The aim is to find the pressure at which PdPt5SiGe2 (Amm2) has a lattice parameter a of 3.5002 Å to within 0.0040 Å. Each run is a PBEsol calculation in CP2K. Calculations are available only at 0, 3, 6 and 9 GPa.

At 0 GPa, the first calculation yields 3.5757 Å.

The current value is too high. It is known that pressure usually shortens the lattice parameters. Accordingly, 3 GPa comes next and yields 3.5485 Å.

A straight line through the two latest results crosses the target at roughly 8.3 GPa. With 9 GPa as the nearest available setting, the run gives 3.5010 Å.

This meets the target within the tolerance, which ends the search.